I looked for one of 13 crystals that contain platinum with a shear modulus of 88.1 GPa within 3.0 GPa, calculating the candidates one by one with PET-OMAD-S in UPET.

Earlier calculations already give us the volume per atom for every candidate, listed here:

| candidate | structure | volume per atom (Å³) |
|---|---|---|
| LiIn2Pt | Heusler | 17.3 |
| AgPtBi2 | P-3m1 | 23.8 |
| NaPt2S3 | R-3m | 20.2 |
| Pt5Mo | P-62m | 14.9 |
| Y2Zn2AuPt | P4mm | 19.1 |
| BaZnGaPt | R3m | 23.8 |
| PdPt3As8 | R-3 | 17.9 |
| AuPt | WC type | 16.0 |
| Al3Pt | P-6m2 | 15.6 |
| PtSnO4 | P2/m | 11.5 |
| CaCu4Pt | P-6m2 | 15.1 |
| Pt8Si3Ge | P4/mmm | 15.6 |
| PtAsN | P2_13 | 13.2 |

I chose candidates with one trend in mind: in earlier results for crystals that contain platinum, those with a larger volume per atom tend to have a lower shear modulus.

I started with PdPt3As8, which came out at 71.6 GPa. Too low, so I moved to a crystal with a smaller volume per atom, namely Al3Pt (15.6 Å³), which gave 26.1 GPa. The value for Al3Pt moved away from the target rather than towards it, a sign that the volume per atom alone doesn't decide things. Since the result is below the target, I picked PtSnO4, whose volume per atom is smaller, at 11.5 Å³. It came out at 86.4 GPa. This crystal fits the target, so no further candidates needed checking.